### The effective electron mass of crystals that contain antimony and a search for a target value

Here the question is which of 12 crystals that contain antimony has an effective electron mass of 0.633 mₑ, within 0.020 mₑ. To answer it, I calculate the effective electron mass with PBE+D3(BJ) in VASP, one crystal at a time. The table shows the minimum direct gap of the candidates, taken from earlier calculations.

```
candidate,structure,minimum direct gap (eV)
Sb3As5O12,P1,3.357
Al2SbAs,R3m,0.481
CaSbSe3,R-3,1.346
Al4Sb3As,P-43m,0.946
SnPbSbP,R3m,0.688
InB5Sb3N3,C2,0.566
BiSb3Te3S3,Cm,0.400
ScBi2SbS6,R3m,0.761
Sb2S3,P-3m1,0.356
Bi3SbS6,R3m,0.442
BiSbI3Cl3,P3,2.184
ZrSb2H2O6,P-3m1,3.077
```

Earlier results for crystals that contain antimony show that those with a larger minimum direct gap mostly have a larger effective electron mass. I use this to guide my choice. The first candidate is InB5Sb3N3. Its effective electron mass comes out as 0.462 mₑ. To bring the value up, I go to a crystal with a larger minimum direct gap: CaSbSe3 (1.346 eV). It gives 0.611 mₑ. The value falls short of the target, so I move to BiSbI3Cl3, whose minimum direct gap of 2.184 eV is larger. The calculation gives 0.464 mₑ. The result for BiSbI3Cl3 moved away from the target, against the rule of thumb, so the minimum direct gap is not all that counts. I carry on with the search. To bring the value up, I go to a crystal with a larger minimum direct gap: ZrSb2H2O6 (3.077 eV). It gives 0.637 mₑ. So this is the crystal the search was after, and I stop here.